### Setting the strain along [001] under uniaxial stress to reach a wanted volume per atom for SiGe3 (P-4m2)

We want the strain along [001] under uniaxial stress that brings the volume per atom of SiGe3 (P-4m2) to 23.64 Å³, with a tolerance of 0.01 Å³. To find it, we run calculations with GFN1-xTB in tblite 0.8.0 at several settings. Keep in mind that results can be obtained for -1, 0, +1 and +2 % only, so those are the settings we can check.

Run one is at 0 % and yields 23.72 Å³. The value so far is too high. Since stretching a crystal usually gives it more volume, the next setting should be -1 %. It gives 23.64 Å³. That is close enough to the target of 23.64 Å³, and we can stop.